Calculations with PBE in VASP 6.6.1 are used to find, among 10 crystals that contain nickel, one whose formation energy equals -1.7069 eV/atom within 0.0400 eV/atom. One candidate is calculated at a time.

The table below lists, for each candidate, the mean nearest-neighbour distance obtained in earlier calculations.

```
candidate,structure,mean nearest-neighbour distance (Å)
NiPt2IrSi4,Pm,2.396
LaNi2P2,I4/mmm,2.470
HfMnNi2O6,R3,1.960
NiPdSi2,P2_1/m,2.351
FeCoNi2,F-43m,2.441
Al3Ga3Ni2Pt2,Pm,2.489
Fe2Ni9Pt,P-3m1,2.494
Fe2Ni,I4/mmm,2.487
Co2NiRu,R3m,2.500
MnFeNi2,P4mm,2.466
```

The choice of candidate is guided by earlier results for crystals that contain nickel: where the mean nearest-neighbour distance is larger, the formation energy is mostly higher as well.

For FeCoNi2, the first crystal calculated, the formation energy is 0.0286 eV/atom. The value is above the target. Next comes a crystal with a smaller mean nearest-neighbour distance: HfMnNi2O6, at 1.960 Å. Its result is -1.6987 eV/atom. The search therefore ends with this crystal, having required two runs in total.